The question is at which strain along [100] under uniaxial stress the transverse strain of Ga6AsP5 (P-4m2) reaches 0.23 %, within 0.02 %. It is answered by PBEsol calculations in VASP 6.6.1. No settings other than -1, -0.5, +0.5 and +1 % are accessible for the runs.

The search is started at -0.5 %, where 0.11 % results. It is known that a crystal that is stretched in one direction usually shrinks across it. With the current value too low, the search was therefore moved to -1 %, which gave 0.23 %. The search ends at -1 %, where 0.23 % is obtained, after two runs.